We want to find the biaxial strain in the (001) plane at which Au (fcc) has a density of 17.871 g/cm³, give or take 0.007 g/cm³. To find it, we run PBE in GPAW. Runs exist for 0, +1.5, +3 and +4.5 %. Those are the only settings we can pick from.

We start at 0 % and get 17.986 g/cm³.

The current value is too high. It is known that stretching a crystal usually lowers its density. Following that, the next setting is +3 %, with a result of 17.867 g/cm³.

So the result falls within the tolerance, and the search is finished after two runs.

An interpolation between the runs puts an exact 17.871 g/cm³ at roughly +2.90 %.